### A search through crystals that contain zirconium for a wanted value of longitudinal speed of sound

We look for a crystal with a longitudinal speed of sound of 6.6 km/s, give or take 0.1 km/s, among 12 crystals that contain zirconium. The calculations use MACE-MPA-0 in MACE 0.3.16 and are done for one candidate at a time.

From earlier calculations we already know the mean nearest-neighbour distance of every candidate. These values are collected in the following table.

```
candidate            mean nearest-neighbour distance (Å)
Sc3Zr3FeTe2 (Amm2)                                2.8253
ZrHfNb2Si8 (Imm2)                                 2.5508
MgZrO3 (R-3)                                      2.0631
Ba2SrZr3O9 (Pmm2)                                 2.2620
ZrTa2N3 (C2/m)                                    2.1897
ZrHfTi4N6 (C2)                                    2.1402
ZrTiO4 (R-3m)                                     2.1164
Zr2GeO6 (P-3m1)                                   2.1116
ZrNb2CN2 (I4/mmm)                                 2.2278
Ba3Zr2SnO9 (P4/mmm)                               2.2826
ZrCrN2 (P4/mmm)                                   2.1843
ZrGeO4 (Cmmm)                                     1.9578
```

Earlier calculations on crystals that contain zirconium show that the longitudinal speed of sound mostly decreases as the mean nearest-neighbour distance increases. This rule, which we apply only to crystals that contain zirconium, guides the choice.

Starting with Ba3Zr2SnO9, we find a longitudinal speed of sound of 6.4 km/s.

The result is below the target. The next candidate should have a smaller mean nearest-neighbour distance, so we take ZrNb2CN2 (2.2278 Å) and obtain 7.0 km/s.

A straight line through the last two results puts the target at a mean nearest-neighbour distance of about 2.2643 Å. Of the remaining crystals, Ba2SrZr3O9 comes nearest (2.2620 Å), and it gives 6.6 km/s.

We have found the crystal we were looking for, which ends the search.